We look for the share of Cl replaced by I at which Cs2HgPdCl6 (I4/mmm) has a density of 4.50 g/cm³. A deviation of up to 0.06 g/cm³ is accepted. The calculations use PW91 in SIESTA. Calculations are available only at 0, 16.7, 50, 83.3 and 100 %.

The first setting tried is 16.7 %. The calculation gives 4.34 g/cm³. The result is below the target. A single run gives no direction. So a second run follows at 50 %, and it gives 4.62 g/cm³. The settings 16.7 % and 50 % are neighbours. The target of 4.50 g/cm³ lies between their results. Neither result is within the tolerance. The closer one comes from 50 %, with 4.62 g/cm³. A straight line between the two results reaches the target at about 36 %.